Which of 14 crystals of four elements has an effective hole mass of 0.56 mₑ, within 0.10 mₑ? We calculated the effective hole mass for one candidate at a time with PBE in VASP 6.6.1.

From earlier calculations, the candidates have the following minimum direct gaps:

| candidate | structure | minimum direct gap (eV) |
|---|---|---|
| BaCaHf2O6 | P4mm | 3.818 |
| HfTiGe2O8 | Immm | 1.422 |
| SrMgSO | R3m | 2.274 |
| Mg2Cd3Te4Se | R3m | 0.605 |
| AlGa5As5P | P3m1 | 0.488 |
| Cs6IBrO2 | P4/mmm | 0.317 |
| Ca2TiSnO6 | Amm2 | 3.256 |
| Ti2SnPbO6 | R-3 | 2.094 |
| YTi2TaO8 | I-4m2 | 2.697 |
| Y2Sc2GaN5 | R3m | 1.172 |
| SiGeSn2O8 | R3m | 2.217 |
| Al5SbAs3P | R3m | 0.600 |
| Sr2PtSO6 | I4/m | 1.658 |
| B4Sb2AsP | P-42m | 0.836 |

The choice is guided by earlier results for crystals of four elements: in these, a larger minimum direct gap usually comes with a larger effective hole mass. The search starts with Al5SbAs3P, giving 0.27 mₑ. Below the target, hence a larger minimum direct gap: Mg2Cd3Te4Se, with 0.605 eV, gives 0.26 mₑ. With Mg2Cd3Te4Se the result drifted away from the target, against expectation from the minimum direct gap. So the minimum direct gap is not all that counts, and we went on. Since the value falls short, we chose B4Sb2AsP, with a larger minimum direct gap of 0.836 eV, and obtained 0.27 mₑ. The result is below the target, so we moved to Y2Sc2GaN5, whose minimum direct gap is larger at 1.172 eV. It gives 0.60 mₑ. So this is the one, and the search is complete after four runs.